Using LDA in CP2K 2026.2, I searched 8 crystals of three elements for a volume per atom of 21.521 Å³, within 0.300 Å³, one calculation at a time. The mean atomic mass is already known for all candidates, as listed here:

```
candidate  structure  mean atomic mass (u)
Al5CuAg4       P-6m2                 62.99
Ti2FeS4         C2/m                 39.97
B2PN            Amm2                 16.65
Na2GeO3       Cmc2_1                 27.77
AlBAs2          C2/m                 46.91
AlGaS3           R3c                 38.58
Zn3PbS4         P3m1                 66.45
VTeSe          P-6m2                 85.84
```

Earlier results offer a useful hint for crystals of three elements. Those with a higher mean atomic mass mostly also have a larger volume per atom, so I chose with that in mind.

The search opens with Al5CuAg4, whose volume per atom turns out to be 15.260 Å³.

That is too low, so next comes a crystal with a higher mean atomic mass: VTeSe, with 85.84 u. It gives 21.321 Å³.

That value is what I was looking for, so the search ends with this crystal.